Search over pressure for a prescribed effective electron mass of WMoTe4 (P-6m2)

This search determines the pressure that brings the effective electron mass of WMoTe4 (P-6m2) to 0.391 mₑ, within 0.005 mₑ. Calculations use LDA and are performed in Quantum ESPRESSO. Atomic positions and cell parameters were taken from a preceding rev-vdW-DF2 relaxation. Runs are available only at the following settings: 0, 1.5, 3, 4.5 and 6 GPa.

Starting at 0 GPa, the result is 0.452 mₑ.

Run 1 was made at an extreme setting, and its result was too high. The search therefore continues on one side only, with 3 GPa. Result: 0.393 mₑ.

This meets the target within the tolerance, which concludes the search.